## Which of the crystals of space group C2/m has the wanted formation energy

Which of 10 crystals of space group C2/m has a formation energy of −3.7628 eV/atom, within 0.1000 eV/atom? We calculate the formation energy with optB88-vdW in SIESTA 5.4.2, one candidate at a time.

Earlier calculations give the mean nearest-neighbour distance of each candidate, as the following table lists.

| candidate | mean nearest-neighbour distance (Å) |
|---|---|
| Ta5WC6 | 2.2279 |
| Ta5CrC6 | 2.1997 |
| Co4NiSi10 | 2.3291 |
| HfSnO4 | 2.0692 |
| Ni3Sn2Sb2 | 2.6098 |
| In2Ni3Sn2 | 2.6277 |
| Zn2CdGeSn2O8 | 2.0859 |
| Ta5MoC6 | 2.2236 |
| HfO2 | 1.9993 |
| ZrO2 | 2.0167 |

Earlier results for crystals of space group C2/m guide the search. In these crystals, the formation energy is mostly higher when the mean nearest-neighbour distance is larger.

A first calculation for Ta5CrC6 yields −0.5902 eV/atom. The result lies above the target. We therefore turn to HfO2, whose mean nearest-neighbour distance of 1.9993 Å is smaller, and obtain −3.8672 eV/atom. From a straight line through the last two results, the target corresponds to a mean nearest-neighbour distance of about 2.0057 Å. Of the crystals left, ZrO2 (2.0167 Å) fits best and returns −3.7799 eV/atom. This crystal is therefore the one the search looks for.